Among 11 crystals with the cubic perovskite structure, we look for a lattice parameter a of 5.1669 Å, with a tolerance of 0.0600 Å. The lattice parameter a is calculated with LDA in Quantum ESPRESSO, one crystal after another.

Below, each candidate is shown with its mean atomic mass, which is known beforehand.

```
candidate  mean atomic mass (u)
RbCaCl3                   46.38
LiSrH3                    19.52
BaTiO3                    46.64
SrTiO3                    36.70
CaTlCl3                   70.16
LaFeO3                    48.55
CaTiO3                    27.19
LaAlSe3                   80.56
LaAlS3                    52.41
SrSnO3                    50.87
LaAlO3                    42.78
```

The choice is guided by a trend seen in earlier results for crystals with the cubic perovskite structure: a higher mean atomic mass mostly means a larger lattice parameter a. The search begins with CaTiO3. Its calculated lattice parameter a is 3.8009 Å. This is too low, so we go to a crystal with a higher mean atomic mass: CaTlCl3, whose mean atomic mass is 70.16 u. It gives 5.1736 Å. The search ends here, since this crystal is the one sought.